Finding the strain along [11-20] under uniaxial stress that gives Ga2O3 (R-3c) the right minimum direct gap

To settle which strain along [11-20] under uniaxial stress yields a minimum direct gap of 2.920 eV for Ga2O3 (R-3c), within 0.020 eV, a series of PBEsol calculations was run in Quantum ESPRESSO 7.5. Because runs can only be performed at -2.4, -1.2, 0, +1.2 and +2.4 %, the question comes down to choosing among these settings.

The first run, at 0 %, gives 2.965 eV. The result lies above the target. To find out which way to go, a second run is made at -2.4 %, and it gives 2.982 eV. The last step went the wrong way, so the next run is made on the other side, at +1.2 %. It gives 2.877 eV. Settings 0 % and +1.2 % sit next to each other in the available range, and the target of 2.920 eV falls between their results. Neither is close enough to count, however. The best that can be offered is +1.2 %, which gives 2.877 eV, together with a linear estimate of about +0.6 % for where the target would be reached.

Gathered in one place, the runs look like this, listed from first to last.

| strain (%) | minimum direct gap (eV) |
|---|---|
| 0 | 2.965 |
| -2.4 | 2.982 |
| 1.2 | 2.877 |